The task: among 13 crystals that contain oxygen, find one with a band gap of 4.82 eV, within 0.20 eV. Each candidate is calculated in turn with AM05 in Quantum ESPRESSO. Before these calculations, the crystal structures had been relaxed with another method, LDA. We already have the mean atomic mass for all candidates:

<table>
<tr><th>candidate</th><th>structure</th><th>mean atomic mass (u)</th></tr>
<tr><td>V2CO</td><td>R-3m</td><td>32.5</td></tr>
<tr><td>La2RuBiO6</td><td>Fm-3m</td><td>68.4</td></tr>
<tr><td>Si2GeO6</td><td>C222</td><td>25.0</td></tr>
<tr><td>Sr2TaSnO6</td><td>P4/mmm</td><td>57.1</td></tr>
<tr><td>Sr2RuSnO6</td><td>P4/mmm</td><td>49.1</td></tr>
<tr><td>HfSi2O6</td><td>C222</td><td>36.7</td></tr>
<tr><td>Li2TaSbO6</td><td>R3</td><td>41.3</td></tr>
<tr><td>ScZnInO4</td><td>R3m</td><td>41.3</td></tr>
<tr><td>Si2SnO6</td><td>C2</td><td>30.1</td></tr>
<tr><td>Li2TaNbO6</td><td>R3</td><td>38.4</td></tr>
<tr><td>La2AlRuO6</td><td>Fm-3m</td><td>50.2</td></tr>
<tr><td>MgZnO2</td><td>R-3m</td><td>30.4</td></tr>
<tr><td>Hf2TiTaO8</td><td>Pmmm</td><td>59.5</td></tr>
</table>

For crystals that contain oxygen, earlier results help. When the mean atomic mass is higher, the band gap is mostly smaller. The choice follows this trend.

1. Candidate one is La2AlRuO6. Its calculated band gap is 0.00 eV.
2. This falls short. A lower mean atomic mass should help, so Si2GeO6 is tried. Its mean atomic mass is 25.0 u, its result 4.83 eV.

It meets the tolerance. This crystal is the answer, found after two runs.